Our task is to find the pressure at which TiNi2WSi4 (P2/m) has a volume per atom of 13.1 Å³, within 0.1 Å³. We shall do this by running PBE calculations in the unnamed code. We are limited to a fixed set of settings here, namely 0, 2, 4 and 8 GPa, so no other values can be chosen.

Starting at 8 GPa, we obtain 12.8 Å³. So far the value is too low. Since pressure lowers the volume per atom, the next setting to try is 2 GPa, which gives 13.3 Å³.

A straight line through the last two runs reaches the target at about 4.4 GPa. The nearest setting available is 4 GPa, which gives 13.1 Å³. This lies within the tolerance, so the search is finished after three runs.